At which number of layers does the band gap of SnS2 (CdI2 type) reach 2.099 eV, within 0.010 eV? We answer this with HSEsol calculations in the unnamed code. The atomic positions and cells had been relaxed with PBE+D3(BJ) before these runs. The available settings are 1, 2, 3 and 5 layers. Runs at any other setting are not possible.

Our first calculation is at 2 layers. It yields 2.246 eV. We are above the target. To find the direction, we also run at 3 layers. This gives 2.188 eV. The step helped, but too little. A run further on, at 5 layers, gives 2.100 eV. This meets the target. The search is over after three runs.